Sought is the thickness of a film with (111) faces at which K2S (antifluorite) has a band gap of 2.05 eV, within 0.01 eV. Calculations with PBEsol in FLEUR are used. Relaxation of the crystal structures had been carried out with r2SCAN in advance. The settings available for runs are limited to 4.3, 8.6, 12.9 and 17.2 Å.

The first run, at 8.6 Å, gives 2.17 eV. This is too high, and the direction is not yet known, so a second run is made at 17.2 Å. It gives 2.20 eV. The last step went the wrong way, so 4.3 Å, on the other side, is tried next. It gives 2.05 eV. The target of 2.05 eV is thus met within the tolerance, and the search is concluded after three runs.